Calculations with LDA, performed in VASP, are used to find the biaxial strain in the (0001) plane that brings the in-plane stress of NiPd (R-3m) to -3.82 GPa within 0.80 GPa. Runs are possible at -2, -1, +1 and +2 % only, and no other settings were considered.

At +2 %, a value of 7.26 GPa is obtained.

It is known that more stretching needs more tensile stress. With the value so far too high, -1 % was therefore calculated next, giving -4.27 GPa.

The target value, -3.82 GPa, is thus reached within the tolerance, and the search was stopped.

An interpolation between the runs places the exact value of -3.82 GPa at about -0.88 %.